We determine the share of N replaced by P at which the lattice parameter a of CrWN2 (P3m1) reaches 2.81 Å within 0.01 Å, using PET-OMat-S calculations in UPET. Calculations are available only at the following settings: 0, 25, 50, 75 and 100 %.

The search starts at 75 %, giving 3.09 Å. This is above the target. A second run at 50 % establishes the direction and gives 2.95 Å. From a straight line through the last two runs, the target lies at about 25 %. The run at 25 %, the closest available setting, gives 2.84 Å. Since the previous step was too small, the next setting is 0 %, with 2.81 Å. This meets the target of 2.81 Å within tolerance, and the search stops.